**Minimum direct gap among crystals that contain selenium**

Given 11 crystals that contain selenium, we look for one whose minimum direct gap equals 4.6 eV within 0.1 eV, calculating candidates one by one with r2SCAN in VASP 6.6.1. All structures had been relaxed with PBEsol before these calculations were made. Known values of the mean atomic mass for the candidates are as follows.

\begin{tabular}{lrr}
\hline
candidate & structure & mean atomic mass (u) \\
\hline
Zn3Be2SeS4 & R3m & 42 \\
Ga2Tl2Te3Se & Fmm2 & 126 \\
Y2SeO2 & I4/mmm & 58 \\
FePdAs2Se2 & P2\_1 & 78 \\
K2CdSe2O6 & R-3m & 40 \\
CdPbTeSe & R3m & 132 \\
MgCd2Se3 & I-4m2 & 81 \\
CdCu2GeSe4 & I-42m & 79 \\
Ge4SnTe4Se & R3m & 100 \\
LaBiSe2O & P4/nmm & 104 \\
Pb5TeSe4 & C2/m & 148 \\
\hline
\end{tabular}

In earlier results for crystals that contain selenium, crystals with a higher mean atomic mass mostly have a smaller minimum direct gap. This rule, which applies to crystals that contain selenium, directs the search.

The first run concerns Y2SeO2 and gives 3.1 eV. This is too low, so a crystal with a lower mean atomic mass is tried next: K2CdSe2O6, whose mean atomic mass is 40 u. It gives 4.6 eV. This crystal is the one sought, and the search ends.